### Selecting among crystals that contain vanadium by density

We look among 12 crystals that contain vanadium for one with a density of 7.3 g/cm³, to within 0.2 g/cm³. Each candidate is calculated separately with PET-OMat-S+D3(BJ) in UPET 0.3.1. The table below gives the known mean atomic mass of each candidate.

```
candidate      structure  mean atomic mass (u)
LiVPO5              Aem2                    21
Y2VInO7               Cm                    41
NbVO5                 Cm                    32
VBiC2             P6_3mc                    71
V3Al3N8               Pm                    25
VRuSb       half-Heusler                    91
Cs2V2I3Br3         P-6m2                    99
Li3VO4              Pnma                    17
Ta2NbVO10           Pmm2                    48
VPO5                C2/m                    23
Hf2TiVO8              Cm                    49
ZrTi2VO8              Cm                    30
```

Among crystals that contain vanadium, a higher mean atomic mass has mostly gone with a higher density in earlier results, and this guides which candidate to try next.

The first candidate is Ta2NbVO10, and its density comes out at 6.4 g/cm³. Too low. We move to a crystal with a higher mean atomic mass, namely VBiC2 (71 u), which gives 7.3 g/cm³. That meets the requirement, and this crystal is the one the search was after. The search took two runs.